We seek, among 11 crystals of space group P4/mmm, a crystal whose Debye temperature equals 289 K to within 20 K. Each candidate is computed in turn with PBEsol in SIESTA.

As a starting point, the table below gives the mean nearest-neighbour distance of each candidate from earlier calculations.

| candidate | mean nearest-neighbour distance (Å) |
|---|---|
| CuSnPF | 2.2595 |
| Ca6SiGeO2 | 2.5290 |
| ScH2F | 1.9504 |
| TaSF2 | 2.0989 |
| BaSrSbCl | 3.2741 |
| Ba2ZrTaO6 | 2.2162 |
| BaSrAsCl | 3.1645 |
| CrWO6 | 1.8311 |
| BaSrBiCl | 3.3064 |
| BaSrPCl | 3.1153 |
| ZrTaCN | 2.2442 |

Within crystals of space group P4/mmm, previous results link a larger mean nearest-neighbour distance mostly to a lower Debye temperature. The next candidate is chosen with this in mind.

1. First in line is CrWO6, with a Debye temperature of 668 K.
2. Since the value is too high, BaSrPCl is tried next, having a larger mean nearest-neighbour distance of 3.1153 Å. It yields 254 K.
3. A smaller mean nearest-neighbour distance is needed, and Ca6SiGeO2 (2.5290 Å) is calculated next, returning 507 K.

The search concluded without a match. Based on the results obtained and the rule guiding the selection, the desired crystal should have a mean nearest-neighbour distance between 2.5290 Å and 3.1153 Å, yet none of the remaining untried candidates falls within this range. The closest computed value, 254 K, was found for BaSrPCl.